At which biaxial strain in the (001) plane does the minimum direct gap of MgZnO2 (C2/m) come to 2.14 eV, within 0.03 eV? This question is answered here with PBEsol calculations in VASP. Only the settings -1.5, 0, +1.5 and +3 % were available for the runs.

A first run was made at 0 % and gave 2.35 eV.

Since the value is too high and a single run cannot tell which direction to move in, a second run at -1.5 % was needed, and it gives 2.47 eV.

From a linear estimate based on the last two runs, the target should be reached at about +2.6 %. Running at the nearest available setting, +3 %, gives 1.97 eV.

The last two runs give a straight line that meets the target at roughly +1.5 %, and the run at the closest available setting, +1.5 %, gives 2.15 eV.

That is within the tolerance, so this run concluded the search.